Finding the pressure that gives Al2B4AsN5 (P3m1) a chosen volume per atom

We look for the pressure that gives Al2B4AsN5 (P3m1) a volume per atom of 9.67 Å³, to within 0.05 Å³. Each run is a PBE+D3(BJ) calculation in VASP 6.6.1. Each run must use one of the listed settings. These are 0, 1.5, 3 and 6 GPa.

The search begins at 1.5 GPa, with a result of 10.27 Å³.

Our value is too high. Because pressure lowers the volume per atom, the search moves toward 6 GPa. That run gives 9.64 Å³.

That is close enough to 9.67 Å³. The search stops after two runs.